**Searching among crystals of space group Pnnm for a given minimum direct gap**

Which of 9 crystals of space group Pnnm has a minimum direct gap of 1.61 eV, within 0.10 eV? The minimum direct gap is calculated for one candidate at a time with r2SCAN in GPAW.

For each candidate, the volume per atom is already known from earlier calculations:

```
candidate  volume per atom (Å³)
FeAs2                      15.1
InS                        24.6
CaI2                       41.9
MgB2C2                      9.2
RuAs2                      16.9
FeP2                       12.7
RuP2                       14.6
FeSe2                      16.5
CaCl2                      27.9
```

In earlier results for crystals of space group Pnnm, volume per atom and minimum direct gap have mostly risen together, a larger volume per atom going with a larger minimum direct gap. This helps decide which candidate to try.

First, CaI2 is calculated. Its minimum direct gap is 3.98 eV. Since the value is too high, the search turns to a smaller volume per atom, choosing InS (24.6 Å³). It gives 2.15 eV. Joining the last two results with a straight line points to a volume per atom of roughly 19.5 Å³. Of those left, RuAs2, at 16.9 Å³, is nearest. It gives 0.93 eV. The search ended without a match. Judging by the results so far and the rule that guided the search, the wanted crystal should have a volume per atom between 16.9 Å³ and 24.6 Å³, but none of the untried candidates falls in that range. The closest result was that of InS, at 2.15 eV.